I looked for the share of Se replaced by Te at which the band gap of In3Se2S (single layer) hits 1.377 eV (tolerance 0.010 eV), using PBE in Quantum ESPRESSO 7.5. Runs are only available at 0, 25, 50, 75 and 100 %.

First run at 100 %, result 1.124 eV. 50 % comes next, because the first run sat at the limit of the settings and fell short, leaving only one side. It gives 1.353 eV. Not far enough yet. Going further, to 25 %, gives 1.403 eV. No setting reaches 1.377 eV within the tolerance. 25 % and 50 % are neighbours and bracket it, but both miss. The closest is 50 % with 1.353 eV, and a straight line between the two results crosses 1.377 eV at about 38 %.